### Screening crystals of space group R-3m for a given mean nearest-neighbour distance

Question: which of 15 crystals of space group R-3m has a mean nearest-neighbour distance of 1.7772 Å, within 0.0300 Å? The mean nearest-neighbour distance is calculated with PBEsol in GPAW, one candidate at a time. The mean atomic mass is known for all candidates and is given here.

| candidate | mean atomic mass (u) |
|---|---|
| MgPdO2 | 40.68 |
| LiVSe2 | 53.96 |
| V2O3 | 29.98 |
| Sr2InCdHg4 | 150.60 |
| NbW3 | 161.11 |
| YNbC2 | 51.46 |
| Nb2CN | 52.96 |
| K4SnP2 | 48.15 |
| BaMgF4 | 39.60 |
| CoPdSi2Ge2 | 61.13 |
| ZrTaC2 | 74.05 |
| Al4NiPtRu2 | 70.48 |
| AgSbTe2 | 121.21 |
| ZrAlC2 | 35.56 |
| CaCdF4 | 38.08 |

Trend for crystals of space group R-3m: higher mean atomic mass, mostly larger mean nearest-neighbour distance. Used to guide the search.

ZrAlC2 is calculated first. It gives 2.2294 Å.

Above the target. A lower mean atomic mass is needed, so V2O3 comes next, with 29.98 u. Its result is 1.7629 Å.

With 1.7629 Å, V2O3 is close enough to 1.7772 Å. The search ends after two runs.